Among 16 films that contain strontium, one with a surface energy of 0.97 J/m² within 0.03 J/m² is sought. Candidates are calculated one after the other with PET-OMAD-S using UPET. The following table lists the mean nearest-neighbour distance of the candidates, taken from earlier calculations.

\begin{tabular}{lrrr}
\hline
candidate & crystal structure & film & mean nearest-neighbour distance (Å) \\
\hline
Sr2PdO3(001) & Immm & 12.7 Å & 2.16 \\
SrSi(001) & Cmcm & 12.2 Å & 2.80 \\
SrLi4P2(10-10) & R-3m & 3.7 Å & 2.42 \\
Sr2Si(010) & Pnma & 7.7 Å & 3.03 \\
Ba3SrBi2(100) & Immm & 10.6 Å & 3.49 \\
SrCl2(010) & Pnnm & 13.3 Å & 2.83 \\
SrMg2N2(11-20) & P-3m1 & 3.6 Å & 2.11 \\
SrCaTi2O6(100) & I-42m & 10.8 Å & 1.97 \\
SrZnCdAs2(11-20) & P3m1 & 6.5 Å & 2.63 \\
SrS(001) & rock salt & 8.9 Å & 2.95 \\
SrIn3(0001) & P6\_3/mmc & 7.5 Å & 3.20 \\
BaSrO2(110) & P4/mmm & 5.4 Å & 2.44 \\
SrMgCuSb2(11-20) & P3m1 & 6.7 Å & 2.73 \\
SrPtAs(11-20) & P6\_3/mmc & 8.6 Å & 2.65 \\
SrSnP(100) & P4/nmm & 6.5 Å & 2.61 \\
BaSrCa8(110) & P4/m & 6.2 Å & 3.76 \\
\hline
\end{tabular}

Among films that contain strontium, a larger mean nearest-neighbour distance has generally been found to accompany a lower surface energy in earlier results. The selection of candidates is guided accordingly.

Starting with Ba3SrBi2(100), the calculated surface energy is 0.30 J/m². The result is below the target, which points to a crystal with a smaller mean nearest-neighbour distance. For SrLi4P2(10-10), with a mean nearest-neighbour distance of 2.42 Å, the value obtained is 0.85 J/m². The straight line defined by the last two results reaches the target at a mean nearest-neighbour distance of approximately 2.19 Å. The next calculation is therefore made for Sr2PdO3(001), whose mean nearest-neighbour distance of 2.16 Å is closest, and gives 0.65 J/m². The result for Sr2PdO3(001) moved away from the target, contrary to the rule of thumb, which shows that the mean nearest-neighbour distance is not the only factor. To raise the result, a candidate with a smaller mean nearest-neighbour distance is selected, namely SrCaTi2O6(100) (1.97 Å). It yields 0.98 J/m². The deviation from the target lies within the tolerance. This crystal is accordingly the one sought, found after four runs.